**The share of S replaced by Se that gives ZrHfSi2S2 (P4mm) a chosen mean nearest-neighbour distance**

For ZrHfSi2S2 (P4mm), the aim is to locate the share of S replaced by Se at which the mean nearest-neighbour distance equals 2.60 Å within 0.01 Å. The runs below were done with PET-OMAD-S in UPET. Calculations for this entry are available only at 0, 25, 50 and 75 %.

The search begins at 50 %, where the result is 2.62 Å.

Since the result is too high and one run cannot indicate the direction, 0 % is tried next, with the result 2.58 Å.

Taking a straight line through the previous two runs, the target falls at about 25 %, and the closest setting that can be used, 25 %, produces 2.60 Å.

This result lies within the tolerance, and the search ends.

All runs from the steps above are collected in the table below, kept in the order in which they were done.

```
share replaced (%)  mean nearest-neighbour distance (Å)
50                                                 2.62
0                                                  2.58
25                                                 2.60
```